We seek, among 9 crystals that contain tellurium, a crystal with an effective hole mass of 1.591 mₑ to within 0.050 mₑ. Each candidate is calculated in turn with rVV10, using the unnamed plane-wave code. Earlier calculations provide the band gap for every candidate, as collected below.

| candidate | structure | band gap (eV) |
|---|---|---|
| InBiTeS2 | Pm | 0.46 |
| MoTeSe | P6_3mc | 0.63 |
| GeSnBi4Te8 | P-1 | 0.41 |
| BiTeCl | P6_3mc | 0.99 |
| W3Te4S2 | P1 | 0.74 |
| GeBiSbTe4 | R-3m | 0.39 |
| Ge6Sn2Te3Se5 | Pm | 0.56 |
| WMoTe4 | Cmm2 | 0.81 |
| MoTe2 | P6_3/mmc | 0.68 |

The candidates are chosen with a rule drawn from earlier results for crystals that contain tellurium, in which those with a larger band gap have mostly shown a larger effective hole mass.

We begin with W3Te4S2, for which the calculation gives 1.141 mₑ. The value is below the target, and the next candidate is therefore WMoTe4, whose band gap of 0.81 eV is larger. Its result is 1.568 mₑ. The value lies within the tolerance, so this is the crystal the search was meant to find.